We sought the strain along a shortest lattice vector under uniaxial stress at which the band gap of GeSnSe2S2 (single layer) reaches 0.220 eV to within 0.006 eV, using WC calculations in FLEUR. The geometries were taken from earlier relaxations performed with r2SCAN. Runs are available at -1, 0, +1 and +2 % and at no other settings.

The search started at +2 %, where the value obtained was 0.302 eV. An extreme setting was used for the first run, and its value exceeded the target. The remaining candidates therefore all lay to one side of it. Moving to 0 % gave 0.237 eV. The change was in the correct direction but insufficient, and we therefore proceeded to -1 %, which yielded 0.208 eV. Although the target of 0.220 eV is bracketed by the results for -1 % and 0 %, two neighbouring settings, neither lies within the tolerance, so the search stops without a match. The closest result is 0.208 eV, obtained with -1 %. Interpolating linearly, the target would be reached at roughly -0.6 %.